Search over biaxial strain in the (0001) plane for a target density of states near the Fermi level of Cd2TeSe (R-3m)

For Cd2TeSe (R-3m), the biaxial strain in the (0001) plane is sought at which the density of states near the Fermi level equals 0.37 states/eV per atom to within 0.01 states/eV per atom. The runs were made in CP2K 2026.2 with PBEsol. The choice of setting is confined to -2.4, -1.2, 0, +1.2 and +2.4 %, as runs cannot be performed anywhere else.

A first run was made at 0 %, giving 0.33 states/eV per atom. A second run at -2.4 % was needed, because the value was too low and one run alone gives no direction. It yielded 0.29 states/eV per atom. The linear estimate based on the last two runs is about +2.4 %. Since +2.4 % is the nearest available setting, it was chosen, giving 0.39 states/eV per atom. A straight line through the last two runs reaches the target at about +1.4 %. The nearest available setting, +1.2 %, was run next and gave 0.37 states/eV per atom. The value is accepted, since it falls within the tolerance of the target. The search ends after four runs.

A summary of all runs is given below, arranged in the order of their execution.

```
strain (%)	DOS within 0.2 eV of the Fermi level (states/eV per atom)
0	0.33
-2.4	0.29
2.4	0.39
1.2	0.37
```